Target: a lattice parameter c of 3.7508 Å for W2MoO9 (Cmmm), to within 0.0030 Å. Variable: pressure. Calculations: PET-OMAD-S, UPET 0.3.1. Calculations are available only at 0, 2.5, 5, 7.5 and 10 GPa.

Run 1: 0 GPa, result 3.8024 Å. It is known that pressure usually shortens the lattice parameters. As the value so far is too high, the search continued with 5 GPa. The result was 3.7742 Å. A straight line through the last two runs reaches the target at about 9.1 GPa. The nearest available setting is 10 GPa, which gives 3.7490 Å. This satisfies the tolerance for the target value 3.7508 Å, and the search ends after three runs.